### Matching a required minimum direct gap within crystals that contain nitrogen

Objective: identify which of 13 crystals that contain nitrogen has a minimum direct gap of 2.66 eV, within 0.08 eV. The minimum direct gap is calculated with WC in SIESTA 5.4.2, one candidate at a time. Before these calculations, all structures had been relaxed with PBE.

Each candidate's mean atomic mass is available in advance, as listed:

| candidate | structure | mean atomic mass (u) |
|---|---|---|
| Al2GaInN4 | Pm | 36.82 |
| YSc3In2N6 | Cm | 44.79 |
| ScGaIn2N4 | P3m1 | 50.04 |
| AlIn3N4 | C2/m | 53.43 |
| AlIn2N3 | P-3m1 | 49.77 |
| GaAlN2 | R3m | 31.18 |
| Y2AlN3 | P-3m1 | 41.14 |
| TaNbN2 | C2 | 75.47 |
| Ga3AlN4 | C2/m | 36.52 |
| HfSi2N4 | Pm | 41.53 |
| Sc2Al3BN6 | Cm | 22.14 |
| Ti2SiN4 | I-42d | 25.69 |
| ZrSi5N8 | I-4 | 24.55 |

Earlier results for crystals that contain nitrogen show that a higher mean atomic mass mostly goes with a smaller minimum direct gap. This guides the choice among crystals that contain nitrogen.

First run: AlIn2N3, giving 0.99 eV. Since the value falls short of the target, Sc2Al3BN6 is chosen next for its lower mean atomic mass of 22.14 u. Result: 2.59 eV. This crystal satisfies the requirement, so no further candidates are checked. Total: two runs.